# Determination of the pressure at which HfSn3O8 (P-42m) attains a prescribed density

The pressure at which the density of HfSn3O8 (P-42m) attains 8.309 g/cm³, to within 0.010 g/cm³, is to be determined. For this purpose, calculations are carried out with PET-OMAD-S using UPET 0.3.1. The settings open to calculation are restricted to 0, 2, 4 and 6 GPa.

The first run, at 0 GPa, gives 8.127 g/cm³.

Because the current result is too low and pressure raises the density, the search proceeds to 4 GPa. The value found there is 8.316 g/cm³.

Since this falls within the tolerance, the search is complete, two runs having been made.